Goal for Lu2GaInSe6 (P-6m2): find the pressure at which its lattice parameter c reaches 15.2497 Å, within 0.0300 Å. We calculate this with PET-OMAD-S+D3(BJ) in UPET. The available settings are limited to 0, 1.5, 3 and 6 GPa, and the answer must be sought among these.

The first run, at 0 GPa, gives 15.5238 Å. The value so far is too high. Since pressure usually shortens the lattice parameters, the next run uses 1.5 GPa, which gives 15.3731 Å. From a straight line through the two latest results, the target should be near 2.7 GPa. At 3 GPa, the closest option, the result is 15.2393 Å. Close enough to 15.2497 Å, so we're done.